The aim here is to find the biaxial strain in the (0001) plane at which the strain normal to the plane of ZnGeO3 (R-3) reaches 1.3 %, within 0.2 %. Calculations with PBEsol in the unnamed code provide the answer. Because runs can only be performed at -2.4, -1.2, +1.2 and +2.4 %, the question comes down to choosing among these settings.

Starting at −1.2 %, the calculation returns 0.9 %.

So far the result is too low. Physics offers a guide here: a crystal that is stretched in a plane usually gets thinner across it. Following that hint, the next run uses −2.4 % and yields 1.9 %.

In the end no setting hits the mark. The neighbouring settings −2.4 % and −1.2 % give results that bracket the target of 1.3 %, yet neither falls within the tolerance. The closer of the two is −1.2 %, at 0.9 %, and a straight line between the two results would reach the target at roughly −1.7 %.